At what share of C replaced by B is the lattice parameter a of C (R-3m) 2.470 Å, to within 0.003 Å? We find out with LDA calculations in CP2K. Runs are possible only at 0, 3.12, 6.25 and 12.5 %.

Starting at 0 %, the calculation returns 2.445 Å. The first run uses the setting at one end of the range and gives a value that is too low. Only settings on one side remain, so 3.12 % comes next. It gives 2.457 Å. By a straight line through the two latest runs, the target falls at about 6.5 %. The closest setting, 6.25 %, yields 2.470 Å. This meets the target of 2.470 Å within the tolerance, and the search stops.